For IrMo (Pmma), we search for the thickness of a film with (100) faces that gives a work function of 4.777 eV within 0.006 eV, using PBE in VASP 6.6.1. Runs exist only at the following settings: 6.7, 8.9, 11.1 and 13.4 Å.

At 6.7 Å, the first calculation yields 4.900 eV. A value that is too high at the outermost setting leaves only one direction open. The search therefore tries 11.1 Å next and obtains 4.799 eV. We keep the direction and extend the step to 13.4 Å, which returns 4.779 eV. With this result inside the tolerance, the search is complete.